# Selecting from crystals that contain cadmium by band gap

For 12 crystals that contain cadmium, PBE0 calculations in VASP determine the band gap one crystal at a time until one matches 2.005 eV within 0.200 eV. Before these calculations, we relax all crystal structures with PBEsol.

Each candidate comes with a known mean atomic mass, listed below.

| candidate | mean atomic mass (u) |
|---|---|
| CaCdF4 (Cmmm) | 38.08 |
| ZnCdSi2O6 (R3) | 33.00 |
| CdHgTeS (P3m1) | 118.16 |
| Zn2CdTeSe2 (P3m1) | 88.12 |
| Ta2CdO6 (C2/m) | 63.37 |
| BeCdSeS (P3m1) | 58.11 |
| Mg2Cd2TeSe3 (R3m) | 79.74 |
| ZnCdTe2 (P3m1) | 108.25 |
| Zn3CdTe4 (P-43m) | 102.37 |
| CdPb3S4 (R-3m) | 107.78 |
| MgZnCd2O4 (P3m1) | 47.31 |
| HgCdSe2 (P3m1) | 117.74 |

This trend holds for crystals that contain cadmium in earlier results: as the mean atomic mass gets higher, the band gap mostly gets smaller. It guides which candidate comes next. The search begins with CaCdF4, which gives 7.402 eV. Too high, so we choose CdHgTeS, whose mean atomic mass is higher at 118.16 u. Its result is 0.638 eV. A linear estimate through the last two results gives a mean atomic mass of about 101.98 u for the target. Zn3CdTe4, at 102.37 u, comes closest among those left and yields 2.705 eV. A straight line through the last two results puts the target at a mean atomic mass of about 107.72 u. Among the remaining candidates, CdPb3S4 comes nearest (107.78 u), and it gives 1.630 eV. The search ends without a match. The results so far and the rule that guides the search indicate that the wanted crystal should have a mean atomic mass between 102.37 u and 107.78 u, but no untried candidate falls in that range. The closest result is that of CdPb3S4, at 1.630 eV.